To find the biaxial strain in the (111) plane at which the band gap of MgO (rock salt) comes to 6.25 eV (within 0.05 eV), I ran G0W0@PBE calculations in VASP. Structures came from an earlier relaxation with PBE. As for the grid, it covers -2.4, -1.2, 0, +1.2 and +2.4 % and nothing in between, since no other settings could be run.

At 0 %, the first calculation comes out at 6.90 eV. To see which way to go from a value that is too high, a second run at -2.4 % is needed. It gives 7.28 eV. Moving that way didn't help, so the run goes to +2.4 % instead. It gives 6.26 eV. Close enough: the result is within tolerance, and three runs were needed in total.